The question is which of 14 point defects in crystals that contain oxygen has a change in volume per atom of 1.9 %, within 0.3 %. The change in volume per atom is calculated with PBEsol in the unnamed plane-wave code, one candidate at a time. The following table gives the distance to the site's neighbours of the candidates. These values come from earlier calculations.

| candidate | crystal structure | defect | mean distance to neighbours (Å) |
|---|---|---|---|
| CaSiO3 | cubic perovskite | Se-doped, cell of 40 atoms | 2.1703 |
| ZnCdSn2O6 | R3 | Ta-doped, cell of 40 atoms | 2.0091 |
| Si2N2O | Cmc2_1 | 8.33% Sb | 2.4378 |
| TaBiO4 | P-1 | Se-doped, cell of 24 atoms | 2.5390 |
| MgO2 | Pa-3 | Li-doped, cell of 48 atoms | 2.1083 |
| HfO2 | Pbca | N-doped, cell of 48 atoms | 2.1939 |
| ZnWO4 | P2/c | 12.5% N | 2.0291 |
| SrRuTeO6 | P312 | N-doped, cell of 27 atoms | 1.9531 |
| LaAlO3 | R-3c | 25% P | 2.0999 |
| Al2O3 | R-3c | Ir-doped, cell of 40 atoms | 2.0331 |
| Al4Bi2O9 | Pbam | Ti-doped, cell of 30 atoms | 1.9667 |
| YAlO3 | Pnma | Cd-doped, cell of 40 atoms | 2.1381 |
| ZnGa2O4 | spinel | Co-doped, cell of 28 atoms | 1.9262 |
| NaTi2BiO6 | R3 | 12.5% Nb | 1.9852 |

Earlier results cover point defects in crystals that contain oxygen. Within this group, the change in volume per atom is mostly larger when the distance to the site's neighbours is larger. This trend guides the next choice.

1. Ti-doped Al4Bi2O9 is calculated first. It gives −1.2 %.
2. The value lies below the target. So the next candidate should have a larger distance to the site's neighbours. Se-doped CaSiO3 is chosen, at 2.1703 Å. Its result is 6.3 %.
3. A straight line through the last two results puts the target at a distance to the site's neighbours of about 2.0509 Å. Among those left, Ir-doped Al2O3 comes nearest, at 2.0331 Å. It gives 1.9 %.

This crystal is the one sought. The search ends after three runs.